### Search among crystals that contain aluminium for a target band gap

The aim was to find which of 14 crystals that contain aluminium had a band gap of 5.128 eV, within 0.200 eV. The band gap was calculated for one candidate at a time with HSE06 in VASP.

The table below gives the known mean atomic mass of each candidate.

\begin{tabular}{lrr}
\hline
candidate & structure & mean atomic mass (u) \\
\hline
Mg2AlCuTe4 & I-42m & 81.19 \\
AlGa3In6P10 & C2 & 61.74 \\
MgZrAlIr & F-43m & 83.68 \\
AlGaCu2O4 & P2/m & 35.97 \\
Sr2NbAlO6 & Fm-3m & 39.11 \\
LaLuAl2O6 & P-3m1 & 46.38 \\
ScAlO3 & R-3c & 23.99 \\
AlCdSbSe & R3m & 85.03 \\
Al3W & I4/mmm & 66.20 \\
Al3Ga2InP6 & P3m1 & 43.42 \\
Al5Ga3As4P4 & Cm & 47.98 \\
Li2AlGaTe4 & Pc & 77.62 \\
AlCoNO & Pmc2\_1 & 28.98 \\
Al2TeSe2 & P1 & 67.90 \\
\hline
\end{tabular}

Candidates were chosen using a trend seen in earlier results for crystals that contain aluminium, where a higher mean atomic mass mostly came with a smaller band gap.

1. The search began with Mg2AlCuTe4, whose band gap came out as 2.518 eV.
2. Since the value was too low, LaLuAl2O6 was calculated next, as its mean atomic mass of 46.38 u was lower. The result was 5.016 eV.

This was the crystal that had been looked for, and the search ended after two runs.